From 9 crystals that contain magnesium, a crystal with a density of 7.16 g/cm³, within 0.10 g/cm³, was sought. Each candidate was calculated individually with PBE in Quantum ESPRESSO 7.5.

The search was guided by the known mean atomic mass of each candidate, given in the table below.

```
candidate	structure	mean atomic mass (u)
MgZnW2O8	P2	49
MgZn5O6	R3	37
Mg2SiO4	P6_3mc	20
Mg4N	Pm-3m	22
MgTiO3	R3m	24
MgHg2Te2Se	I-4m2	127
Mg5ZnO6	P2/m	24
MgV2SnO8	Amm2	31
La2MgTiO6	P4/mmm	45
```

Candidates were selected using the trend found earlier for crystals that contain magnesium: a higher mean atomic mass mostly came with a higher density. The first candidate was Mg5ZnO6, for which the density came out as 4.03 g/cm³. The value was below the target. A crystal with a higher mean atomic mass, MgZnW2O8 at 49 u, was calculated next and yielded 7.13 g/cm³. This crystal met the requirement, and the search ended after two runs.